Our goal is a minimum direct gap of 0.91 eV, within 0.10 eV, among 10 crystals that contain thallium. We run PBEsol in the unnamed plane-wave code on one candidate at a time.

We start from the formation energy of each candidate, which earlier calculations provide. The table shows the values.

```
candidate   structure  formation energy (eV/atom)
Tl2HgSiTe4      I-42m                       −0.18
ScTlS2       P6_3/mmc                       −1.42
ScTlTe2        I4/mcm                       −0.72
Ba2NaTlI6      P4/mmm                       −1.36
TlPbI3           Cmcm                       −0.80
VTlO3            Pbcm                       −1.94
Na2TlAgO2        I4mm                       −0.81
TlBiTe2          R-3m                       −0.27
Tl3AsSe3          R3m                       −0.26
TaTlO3           Pbcm                       −2.08
```

Among crystals that contain thallium, a higher formation energy mostly goes with a smaller minimum direct gap, according to earlier results. That helps us decide which candidate to try. The first candidate is Ba2NaTlI6, and its minimum direct gap comes out as 2.62 eV. We are above the target. The next crystal, TlBiTe2, has a higher formation energy (−0.27 eV/atom) and gives 0.22 eV. Fitting a straight line to the last two results gives a formation energy of about −0.58 eV/atom. The best match left is ScTlTe2 (−0.72 eV/atom), which comes out at 0.94 eV. ScTlTe2 gives 0.94 eV, close enough to 0.91 eV, so we stop here after three runs.